To find the strain along [0001] under uniaxial stress at which Zn4TeSeS2 (P3m1) attains a volume per atom of 22.353 Å³, within 0.030 Å³, we performed a series of PBEsol calculations with GPAW. Since runs are possible only at 0, +1.5, +3 and +4.5 %, the answer is restricted to these values.

An initial calculation at 0 % yields 22.021 Å³. It is known that stretching a crystal usually gives it more volume. As the current result was too low, this pointed to +3 % as the next setting, and the run there gave 22.364 Å³. This is close enough to the target of 22.353 Å³ to fall within the tolerance, which ended the search. If one interpolates between the runs, the target of exactly 22.353 Å³ is reached near +2.90 %.